**Finding the biaxial strain in the (0001) plane that gives In5BP2N4 (P3m1) a wanted density**

For In5BP2N4 (P3m1), we look for the biaxial strain in the (0001) plane that brings the density to 6.01 g/cm³, within 0.01 g/cm³. Each setting is calculated with SevenNet-0+D3(BJ), using SevenNet 0.13.0. Possible runs are restricted to the settings -2, -1, 0, +1 and +2 %.

Starting at +2 %, the value comes out as 5.74 g/cm³. Current value: too low. Because stretching a crystal usually lowers its density, the search moves toward 0 %. Result: 5.87 g/cm³. A linear estimate through the two latest runs points to about -2.2 %. Taking the nearest setting, -2 %, we obtain 6.01 g/cm³. This is within the tolerance, so the search stops here.